# WSeS (P-6m2): band gap controlled by pressure

We sought the pressure at which the band gap of WSeS (P-6m2) reaches 0.33 eV within 0.01 eV, using PBE calculations in GPAW 26.7.0. Prior to these calculations, the geometries were relaxed with PBE+D3(BJ). Calculations are available only at the following settings: 0, 1.5, 3 and 4.5 GPa.

The first run, at 0 GPa, gives 0.56 eV.

A value above the target at the limiting setting restricted the search to the settings on the opposite side. Accordingly, 3 GPa was chosen for the second run, and it gave 0.39 eV.

The straight line through the last two points meets the target at roughly 4.1 GPa. We therefore ran 4.5 GPa, the nearest available setting, and obtained 0.33 eV.

This agrees with the target of 0.33 eV within the tolerance, and the search ends after three runs.